Among 13 films with (11-20) faces, I'm looking for one whose electron affinity comes to 2.0 eV, within 0.1 eV. Method: PBE in SIESTA, one candidate per run. These runs start from structures that PBEsol had already relaxed. Here is the band gap for each candidate, taken from earlier calculations.

```
candidate          crystal structure    film  band gap (eV)
ScAlO3(11-20)                    R3c   7.6 Å          3.736
LaAlH6(11-20)                   R-3m  16.1 Å          2.193
ScGaN2(11-20)                   P3m1   8.4 Å          1.921
RbCd4As3(11-20)                 R-3m   4.5 Å          1.267
InN(11-20)                  wurtzite   5.3 Å          0.459
Sc2AlGaN4(11-20)                P3m1   8.3 Å          2.212
GaInAs2(11-20)                  P3m1   6.2 Å          0.876
Pb5SeS4(11-20)                  R-3m   4.2 Å          1.743
Ga3As2P(11-20)                  P3m1   3.9 Å          1.720
GaAlAs2(11-20)                   R3m   8.0 Å          1.101
GeSn2C(11-20)                    R3m   5.9 Å          0.198
In2AsP(11-20)                   P3m1   6.3 Å          1.151
AlIn2Sb2As(11-20)               P3m1   4.4 Å          1.470
```

Earlier results for films with (11-20) faces show that those with a larger band gap mostly have a smaller electron affinity. That guides which candidate to try. GeSn2C(11-20) goes first and comes out at 4.0 eV. Too high. Going to a larger band gap, I picked Sc2AlGaN4(11-20) (2.212 eV), which gives 2.0 eV. So this crystal is the one, and no further candidates need checking.